We ask at which share of Ti replaced by Hf the longitudinal speed of sound of TiB2 (P6/mmm) reaches 8.084 km/s, within 0.200 km/s. PBEsol calculations in VASP answer this. Calculations are available only at 0, 33.3, 66.7 and 100 %.

The search begins at 100 %, with a result of 7.312 km/s. The search began at an end of the available settings. That result falls short of the target. The next candidate is 33.3 %, on the only side left. It yields 9.306 km/s. A straight line through the last two runs reaches the target at about 74 %. The nearest available setting is 66.7 %. It gives 8.066 km/s. The tolerance is met, and the search ends here.